Among 11 crystals of three elements, the aim is to find a crystal with a minimum direct gap of 7.589 eV, within 0.300 eV. Each candidate is calculated in turn, using G0W0@PBE in VASP 6.6.1. The geometries entering the workflow had already been relaxed using PBEsol, not the method of the property calculations. The table below gives the mean atomic mass of each candidate, which is available before the search begins.

| candidate | mean atomic mass (u) |
|---|---|
| ScGaO3 (P6_3/mmc) | 33 |
| BeCdF4 (Cmmm) | 33 |
| RbLiS2 (P3m1) | 39 |
| SrCaF4 (R-3m) | 34 |
| Ge2TeS (Cm) | 76 |
| Al3GaO6 (R-3) | 25 |
| Ca2BiI (P3m1) | 104 |
| Cs2TiF6 (P-3m1) | 48 |
| CaZn2As2 (P-3m1) | 64 |
| GePb2O6 (C2) | 65 |
| B3AsP2 (Pmm2) | 28 |

Since, among crystals of three elements, the minimum direct gap has mostly been smaller where the mean atomic mass is higher, the workflow takes this into account when choosing the next candidate.

1. For Ca2BiI, the first crystal calculated, the minimum direct gap is 2.165 eV.
2. Since the result lies below the target, a crystal with a lower mean atomic mass is taken next: GePb2O6, at 65 u, which gives 0.745 eV.
3. For GePb2O6 the value moved away from the target, which the rule of thumb did not predict. The mean atomic mass therefore does not decide the outcome alone, and the search continues. Since the result lies below the target, a crystal with a lower mean atomic mass is taken next: Al3GaO6, at 25 u, which gives 7.393 eV.

With this value the crystal meets the requirement, and no further candidates need to be calculated.